## A target minimum direct gap among crystals of space group Pc

Which of 10 crystals of space group Pc has a minimum direct gap of 0.461 eV, within 0.100 eV? To find out, we calculate the minimum direct gap with r2SCAN in VASP 6.6.1, one candidate at a time. Earlier calculations already give the mean nearest-neighbour distance of each candidate, as listed in the following table.

```
candidate	mean nearest-neighbour distance (Å)
Ga4SnSe7	2.43
ZnCd2WN4	1.99
Li2ZnSnS4	2.37
Mg2SiGeN4	1.84
Zn2SiGeSb4	2.61
HfSnS4	2.54
Zn2SiGeAs4	2.39
GaIn3N4	2.05
Zn2SiGeN4	1.83
Zn2SiGeP4	2.28
```

For crystals of space group Pc, earlier results show that the mean nearest-neighbour distance and the minimum direct gap mostly move in opposite directions, so that a larger mean nearest-neighbour distance goes with a smaller minimum direct gap. We used this trend to pick the next candidate.

1. First we calculate Li2ZnSnS4, which gives 2.766 eV.
2. That is too high. The next candidate should have a larger mean nearest-neighbour distance, so we choose Zn2SiGeSb4, with 2.61 Å, and obtain 0.428 eV.

So this is the crystal that was sought, and the search ends at this point.